Finding the biaxial strain in the (0001) plane at which CoRh7Ru6 (P3m1) reaches a target in-plane stress

The question is which biaxial strain in the (0001) plane gives CoRh7Ru6 (P3m1) an in-plane stress of -12.1 GPa, with a tolerance of 1.0 GPa. PBE calculations in VASP 6.6.1 settle it. Only the settings -2, -1, +1 and +2 % are available for calculation, and no values in between can be run.

First, +2 %: the run gives 9.6 GPa. It is known that more stretching needs more tensile stress. Because the current value is too high, the next run used +1 % and obtained 5.2 GPa. The last two runs, joined by a straight line, point to about -2.9 %. At -2 %, the nearest available setting, the result is -12.6 GPa. That result is within the tolerance, and the search stops after three runs.